We want the biaxial strain in the (0001) plane at which CuSn (P6/mmm) has a volume per atom of 18.92 Å³, give or take 0.02 Å³. The runs below use PBEsol in VASP. You can't pick an arbitrary value here. Runs are possible only at -1.2, 0, +1.2 and +2.4 %.

A first calculation at 0 % comes out at 18.78 Å³. At this point the result is too low. The physics helps here: stretching a crystal usually gives it more volume. So +1.2 % is the sensible next step, and it returns 18.92 Å³. That meets the target within the tolerance, and the search ends here.